Which of 14 crystals of space group R-3m has an elastic constant C11 of 154.8 GPa, within 10.0 GPa? We calculate the elastic constant C11 for one candidate at a time, using SevenNet-l3i5 in SevenNet.

Earlier calculations give the volume per atom of each candidate. The table below lists these values.

| candidate | volume per atom (Å³) |
|---|---|
| Cu3Ru2 | 13.021 |
| KInSe2 | 28.174 |
| Li4Zn2SnPb | 17.461 |
| Mn2Ni4AuSi | 12.449 |
| Hf2SiGe3N8 | 11.159 |
| KBiF4 | 17.718 |
| CoIrSi4 | 14.078 |
| BePbS2 | 18.573 |
| Cu3Pd3Sn2 | 15.754 |
| SrPbF4 | 17.367 |
| YAgF4 | 15.510 |
| Nb5C2N3 | 11.224 |
| Ga4C | 19.594 |
| LiEuO2 | 16.581 |

A trend from earlier results guides the choice. Among crystals of space group R-3m, those whose volume per atom is larger mostly have an elastic constant C11 that is lower. The first candidate is KInSe2, which gives 57.0 GPa. That is too low, so next we pick a crystal with a smaller volume per atom: Ga4C, at 19.594 Å³. It gives 58.7 GPa. We are below the target, so the next crystal should have a smaller volume per atom. Cu3Pd3Sn2 fits, with 15.754 Å³, and gives 148.3 GPa. We are now within the tolerance, so this is the crystal the search was meant to find.